For FePt3 (P4/mmm), we looked for the pressure at which the lattice parameter a was 3.8544 Å, give or take 0.0010 Å. We ran PBEsol in Quantum ESPRESSO at one setting after another. We could only run calculations at 0, 1.5, 3, 4.5 and 6 GPa, so we limited the search to these settings.

The first run, at 0 GPa, gave 3.8654 Å. At this point the value was too high. We knew that pressure usually shortens the lattice parameters, so we chose 3 GPa as the next setting, on the side that this pointed to. It gave 3.8510 Å. We knew the target lay somewhere between 0 GPa and 3 GPa. So we ran 1.5 GPa, between those two settings, and obtained 3.8583 Å. The results for 1.5 GPa and 3 GPa lay on either side of the target of 3.8544 Å, but each was outside the tolerance. Because 1.5 GPa and 3 GPa were adjacent settings, the search stopped here. The nearest result came from 3 GPa, at 3.8510 Å. Interpolating linearly, we found that the target would be met at about 2.3 GPa.